At what share of In replaced by Ga is the volume per atom of InAs (zinc blende) equal to 29.4 Å³, within 0.3 Å³? We answer with PBE runs in ABINIT. Only the settings 0, 25, 50, 75 and 100 % can be used for runs.

A first run at 50 % yields 26.6 Å³. Too low. A single run does not tell the direction, so we try 0 % as well and get 29.6 Å³. This is within the tolerance, and the search stops here, after two runs. Between the runs, an interpolation puts exactly 29.4 Å³ at about 3.3 %.